This search asks which of 12 crystals with the fluorite structure has a volume per atom of 17.099 Å³ to within 0.900 Å³. Candidates are calculated one by one with PET-MAD-S 1.6, using UPET 0.3.1.

Each candidate's mean atomic mass is available in advance, as listed below.

\begin{tabular}{lr}
\hline
candidate & mean atomic mass (u) \\
\hline
YH2 & 30.31 \\
TaAl2 & 78.30 \\
CoSi2 & 38.37 \\
CaF2 & 26.02 \\
TiO2 & 26.62 \\
AuSn2 & 144.80 \\
IrSn2 & 143.21 \\
MoSi2 & 50.71 \\
TiSi2 & 34.68 \\
BaI2 & 130.38 \\
GePb2 & 162.34 \\
PO2 & 20.99 \\
\hline
\end{tabular}

In earlier results for crystals with the fluorite structure, a higher mean atomic mass usually came with a larger volume per atom. The search makes use of this.

1. The search begins with CoSi2. Its calculated volume per atom is 12.471 Å³.
2. This is too low, so we go to a crystal with a higher mean atomic mass: MoSi2, whose mean atomic mass is 50.71 u. It gives 16.741 Å³.

So this is the crystal that matches the target of 17.099 Å³, and the search ends.